The goal is a volume per atom of 25.771 Å³, within 0.800 Å³. The candidates are 9 crystals that contain tantalum. We compute them one by one using PBE in the unnamed code. For each candidate, the mean atomic mass is already known. Here it is:

| candidate | structure | mean atomic mass (u) |
|---|---|---|
| TaBi | zinc blende | 194.96 |
| Ba2TaS4 | P6/mmm | 83.41 |
| Ta3Br2 | R-3c | 140.53 |
| TiTaSi4 | F222 | 56.86 |
| Ta2Br | cubic Laves | 147.27 |
| TaAs3 | P6_3/mmc | 101.43 |
| TaGe2 | fluorite | 108.74 |
| TaH | P6/mmm | 90.98 |
| ScTa | Cmcm | 112.95 |

Earlier results for crystals that contain tantalum show a trend. Those with a higher mean atomic mass mostly have a larger volume per atom. We use this to guide the choice. We calculate TaH first and get 13.121 Å³. We fell short. So we pick Ta2Br, which has a higher mean atomic mass of 147.27 u. The result is 21.454 Å³. That is too low. So we want a crystal whose mean atomic mass is higher. We take TaBi, with a mean atomic mass of 194.96 u. It gives 33.714 Å³. Here is where the search ends. The results so far, together with the rule we searched by, put the wanted crystal at a mean atomic mass between 147.27 u and 194.96 u. None of the untried candidates falls in that window. The closest we got was Ta2Br, at 21.454 Å³. That took three runs in total.